The question addressed here is at which share of Bi replaced by Sb the density of VAlBi (P3_112) comes to 7.837 g/cm³ within 0.100 g/cm³. Calculations with PBE in VASP provide the answer. Runs can be carried out at 0, 33.3, 66.7 and 100 %, and at no other setting.

Starting at 66.7 %, the calculation returns 7.170 g/cm³. The value is below the target, but one result cannot show how the setting should change. A second run at 33.3 % gives 7.828 g/cm³. This meets the target: at 33.3 %, the value is 7.828 g/cm³. The search took two runs.